## Finding the biaxial strain in the (010) plane that gives Ti3TaAl8 (Imm2) a chosen strain normal to the plane

The aim is to find the biaxial strain in the (010) plane giving Ti3TaAl8 (Imm2) a strain normal to the plane of 0.6 %, accurate to 0.1 %. Each run is a PBEsol calculation in VASP 6.6.1. The set of possible runs is fixed: -2, -1, +1 and +2 %.

The search begins with a run at +2 %, giving −1.4 %.

As a crystal that is stretched in a plane usually gets thinner across it, and the result so far is too low, +1 % is tried next. It yields −0.7 %.

A linear estimate from the last two runs gives about −0.9 %. The nearest setting we can use is −1 %, and it yields 0.7 %.

That is within the tolerance, and the search is complete.